### Target band gap of GaBP2 (P-4m2): determination of the biaxial strain in the (001) plane

At which biaxial strain in the (001) plane does the band gap of GaBP2 (P-4m2) reach 0.340 eV, within 0.010 eV? Calculations with optB88-vdW in VASP 6.6.1 answer this. The accessible settings are limited to -1.5, -1, -0.5 and 0 %.

First run: −1.5 %, with 0.270 eV.

The first run used an extreme setting and gave a value that is too low, which leaves settings on one side only. The next is −0.5 %, giving 0.418 eV.

By a straight line through the last two results, the target lies at about −1.03 %. Run at the nearest setting, −1 %: 0.344 eV.

The target 0.340 eV is met within the tolerance, which ends the search after three runs.